For NbCrN (P4/nmm), the biaxial strain in the (001) plane was sought at which the density equals 7.583 g/cm³ to within 0.020 g/cm³, using VASP with PBE. Runs can be carried out at -1.2, 0, +1.2 and +2.4 % and at no other settings.

An initial calculation at 0 % resulted in 7.844 g/cm³.

It is known that stretching a crystal usually lowers its density. Because the current value is too high, +1.2 % was chosen next, and it yielded 7.709 g/cm³.

A linear estimate from the last two results places the target near +2.3 %. The closest available setting is +2.4 %, which gave 7.577 g/cm³.

This lies within the tolerance, and the search was completed.